### Search over biaxial strain in the (0001) plane for a target mean nearest-neighbour distance of W3MoS8 (P-6m2)

The mean nearest-neighbour distance of W3MoS8 (P-6m2) should reach 2.4138 Å within 0.0010 Å. The biaxial strain in the (0001) plane is varied to find the point. Method: GFN1-xTB, program: tblite. Calculations can be done for -4.5, -3, -1.5 and 0 % and for no other settings.

The search starts at 0 %, which gives 2.4238 Å. Current value: too high. Since stretching a crystal usually moves its atoms apart, the search moves toward -3 %. The run at -3 % gives 2.4055 Å. By a straight line through the last two results, the target lies near -1.6 %. -1.5 % is the closest setting available. It yields 2.4141 Å. The value is within the tolerance. The target was 2.4138 Å. Runs made: three runs.